The task is to find the biaxial strain in the (001) plane at which Al3SbAs2 (I-4m2) has a density of 3.98 g/cm³, within 0.01 g/cm³. Calculations with LDA, run in CP2K 2026.2, provide the answer. The available runs cover -2, -1, 0, +1 and +2 % and nothing in between.

We start at 0 % and obtain 4.02 g/cm³.

The value so far is too high. Since stretching a crystal usually lowers its density, the next setting to try is +1 %, which gives 3.98 g/cm³.

With the target reached within the tolerance, no further runs are needed. In total the search took two runs.